### Screening crystals that contain gallium for a target extinction coefficient at 589 nm

The question is which of 10 crystals that contain gallium has an extinction coefficient at 589 nm of 0.45, within 0.02. I answer it by calculating the candidates one after another with r2SCAN in VASP.

I start from earlier calculations, which give the band gap for every candidate:

```
candidate	band gap (eV)
AlGaTeS2 (Pmm2)	2.616
GaCd2AgO4 (Aem2)	0.000
Ga2TeS2 (I4_1md)	2.469
Ga2S3 (Cc)	2.332
Sc3Ga5N8 (I-4m2)	2.494
GaBSbAs (Pmm2)	0.000
AlGa4In3N8 (Pm)	1.146
AlGa2Ag3S6 (P31c)	1.497
AlGa3Te2Se2S2 (P1)	2.210
Li2GaRh (F-43m)	0.000
```

For crystals that contain gallium, the extinction coefficient at 589 nm is mostly lower where the band gap is larger, according to earlier results. This guided my choice.

Starting with Ga2S3, I get 0.00 for the extinction coefficient at 589 nm. The value is too low. So the next pick is AlGa2Ag3S6, whose band gap is smaller, at 1.497 eV. It gives 0.24. The value is below the target. I therefore chose AlGa4In3N8, with its smaller band gap of 1.146 eV, and got 0.26. Since the result is too low, I moved to GaCd2AgO4, whose band gap is smaller at 0.000 eV. The result is 0.45. This crystal meets the target of 0.45, and I stopped the search here.